# Matching a target formation energy among crystals that contain aluminium

The search looked for a formation energy of −0.1600 eV/atom, within 0.0200 eV/atom, among 12 crystals that contain aluminium. Each candidate was calculated in turn in VASP 6.6.1 at the PBE level. Values of mean nearest-neighbour distance from earlier calculations were available for all candidates and are given below.

| candidate | mean nearest-neighbour distance (Å) |
|---|---|
| AlB4Sb5 (Imm2) | 2.3327 |
| TiAlN2 (P-4m2) | 1.9431 |
| AlGa2InAs2N2 (Pm) | 2.1112 |
| Al4NiCu3 (R3) | 2.4827 |
| Al8CoCu2Pt (C222) | 2.5094 |
| Al4WMo (F222) | 2.6516 |
| Al2GaInN4 (I-4) | 1.9487 |
| AlIn4AuAs5P (Cm) | 2.5583 |
| Al2Ga5InN8 (Cm) | 1.9444 |
| Al3In3Co2Cu2 (Pm) | 2.5120 |
| K2NaAlAsP (Ima2) | 2.8312 |
| Al7Co4Ir (Pmmm) | 2.4268 |

In earlier results for crystals that contain aluminium, those with a larger mean nearest-neighbour distance tended to have a higher formation energy. Candidates were chosen with this in mind.

For the first candidate, Al7Co4Ir, the result was −0.3431 eV/atom. The result was too low, so a crystal with a larger mean nearest-neighbour distance was taken next: AlIn4AuAs5P, whose mean nearest-neighbour distance is 2.5583 Å. It gave −0.1637 eV/atom. This was the crystal sought, and the search ended after two runs.